To find a crystal among 11 crystals that contain phosphorus whose density of states near the Fermi level is 0.882 states/eV per atom, within 0.040 states/eV per atom, we run revPBE calculations in SIESTA for one candidate at a time. All structures were first relaxed with PBE and then used as they were. The candidates and their known mean atomic mass are these:

```
candidate          mean atomic mass (u)
MgRhP2 (R3m)                      47.29
Al2Ga2PN3 (Cm)                    33.30
Mo2P (I4_1/amd)                   74.29
Ni3Ru3P4 (Pmm2)                   60.32
LaB5P (P4mm)                      31.99
Al3GaPN3 (P3m1)                   27.96
MgOsP2 (R3m)                      69.12
NbMnP2 (P-3m1)                    52.45
MgRuP2 (R3m)                      46.83
BaCaGa4P4 (P-3m1)                 58.02
ZnGeSbP (Pmm2)                    72.69
```

Since earlier results for crystals that contain phosphorus show that a higher mean atomic mass mostly goes with a higher density of states near the Fermi level, this trend serves as a guide in the search.

1. We begin with NbMnP2, which gives 0.562 states/eV per atom.
2. This is too low, so we turn to a crystal with a higher mean atomic mass: MgOsP2, with 69.12 u. It gives 0.916 states/eV per atom.

This is the crystal that was sought, so the search ends here.